Among 12 crystals that contain silicon, one with a minimum direct gap of 3.60 eV within 0.20 eV is sought. PBE calculations in the unnamed code treat one candidate at a time.

Earlier calculations provide the volume per atom for all candidates, as shown here.

| candidate | volume per atom (Å³) |
|---|---|
| Si7Ge4Sn (Cm) | 22.578 |
| Si3GeO8 (C2/m) | 8.448 |
| SiGe2SnO8 (P2/m) | 9.976 |
| Si7GeC8 (R3m) | 10.708 |
| Cr2MoSi6 (C222) | 12.503 |
| MgAg2SiS4 (Pmn2_1) | 22.104 |
| Si3Sn (P-4m2) | 23.891 |
| Si2N2O (Cmc2_1) | 12.176 |
| Si6SnC7 (R3m) | 11.287 |
| HfSiGe2O8 (Pmmm) | 10.238 |
| Si3N4 (P6_3/m) | 10.632 |
| SiGe5N8 (Pm) | 12.357 |

In earlier results for crystals that contain silicon, those whose volume per atom is larger mostly have a smaller minimum direct gap. The selection follows this rule, restricted to crystals that contain silicon.

HfSiGe2O8 comes first and gives 1.37 eV. Below target, so a smaller volume per atom is needed. Si3GeO8, at 8.448 Å³, gives 3.57 eV. The value lies within the tolerance, so this crystal is the answer to the search.